### Finding the biaxial strain in the (001) plane that gives PtS (P4_2/mmc) a chosen density

We want to find the biaxial strain in the (001) plane at which PtS (P4_2/mmc) has a density of 10.56 g/cm³, give or take 0.02 g/cm³. To do so, we run calculations with LDA in SIESTA 5.4.2. It helps to keep in mind that the calculations cover just -1.5, -0.75, 0, +0.75 and +1.5 %, and nothing beyond these settings.

At -1.5 %, the starting point, the result is 10.66 g/cm³.

The value so far is too high. Since stretching a crystal usually lowers its density, the next setting to try is -0.75 %, on the side this points to. It gives 10.57 g/cm³. This run, at -0.75 %, gives 10.57 g/cm³ and meets the target. In all, two runs were needed.